We look for the strain along [1-100] under uniaxial stress that gives CuCl (wurtzite) a uniaxial stress of 0.26 GPa, within 0.06 GPa, using GFN1-xTB calculations in tblite. You may choose from -1.6, -0.8, +0.8 and +1.6 %, and no other settings are possible.

A first calculation at +1.6 % yields 0.59 GPa.

So far the result is too high, and it is known that more stretching needs more tensile stress. The search therefore continues with +0.8 % and obtains 0.29 GPa.

This result lies within the tolerance, and the search ends here.